Calculations with GPAW 26.7.0, using GLLB-SC, are employed to determine the pressure at which the minimum direct gap of Si5GeN8 (I-4) equals 6.36 eV to within 0.02 eV. The crystal structures had previously been relaxed with PBEsol. Calculations are, however, available only at 0, 4, 8 and 12 GPa, so the answer must be drawn from these settings alone.

At 0 GPa, the calculation yields 5.92 eV. 8 GPa is taken next, because the first run, made at the outermost setting, returned a value that was too low and so left only one direction open. The value at 8 GPa is 6.24 eV. A linear estimate from the last two points places the target near 11.0 GPa, so the next run is at 12 GPa, the closest setting available. It gives 6.36 eV. This agrees with the target of 6.36 eV to within the tolerance, and the search ends after three runs.